Adjusting thickness of a hydrogen-capped film with (110) faces to set the ionisation energy of SiGe (zinc blende)

Calculations with LDA in VASP 6.6.1 were used to find the thickness of a hydrogen-capped film with (110) faces at which the ionisation energy of SiGe (zinc blende) came to 4.559 eV, to within 0.020 eV. The calculations used structures previously relaxed with r2SCAN. Runs were available for 3.9, 7.8, 11.7 and 15.7 Å, and only for these.

Starting at 7.8 Å, the calculation returned 4.672 eV. A second run was made at 15.7 Å, because the value was too high and one run did not show the direction. This run gave 4.514 eV. Since the results at 7.8 Å and 15.7 Å bracketed the target, the next run was at 11.7 Å, which lies between them. The result was 4.561 eV. This lay close enough to 4.559 eV, and the search was ended after three runs.

The table below lists each run described above, in chronological order.

| thickness (Å) | ionisation energy (eV) |
|---|---|
| 7.8 | 4.672 |
| 15.7 | 4.514 |
| 11.7 | 4.561 |